I want to find the biaxial strain in the (001) plane at which MgZn2CdS4 (I-42m) has a minimum direct gap of 3.168 eV, within 0.007 eV. For this, I run HSE06 calculations in VASP 6.6.1. The set of settings I can compute is fixed to 0, +0.75, +1.5 and +2.25 %, and no other setting can be checked.

Run 1 is at 0 %. It gives 3.192 eV. The first run, at the extreme end of the available settings, gave a result that was too high, so only the settings on one side of it remain. I continue with +1.5 %, which gives 3.113 eV. Drawing a straight line through the last two runs puts the target at roughly +0.46 %. I take +0.75 %, the nearest available, and get 3.167 eV. With this the target is met, and I close the search after three runs.